Which of 10 crystals that contain titanium reaches a density of 10.4 g/cm³, within 0.2 g/cm³? To answer this, I computed the density of one candidate at a time with PBEsol in SIESTA 5.4.2. The candidates and their known mean atomic masses are shown in the table below.

```
candidate          mean atomic mass (u)
TiCr3N4 (Pm-3m)                    32.5
ZrTiO4 (Pc)                        33.8
ZrTiS4 (I-4m2)                     44.6
TiAl2CoNi2 (Amm2)                  46.4
TiWC2 (R-3m)                       63.9
TiNi (CsCl type)                   53.3
TiWO4 (P2/c)                       49.3
TiMo2SnS8 (C2/m)                   51.2
MgTiN2 (I-42d)                     25.0
Hf2Ti3N5 (R-3m)                    57.1
```

The choice of candidates was guided by earlier results for crystals that contain titanium, in which a higher mean atomic mass was mostly accompanied by a higher density.

I began with MgTiN2 and found a density of 3.3 g/cm³. This is too low, so I turned to a crystal with a higher mean atomic mass: TiWC2, whose mean atomic mass is 63.9 u. It gave 10.5 g/cm³. This agrees with 10.4 g/cm³ within the tolerance, so no further candidates needed to be examined.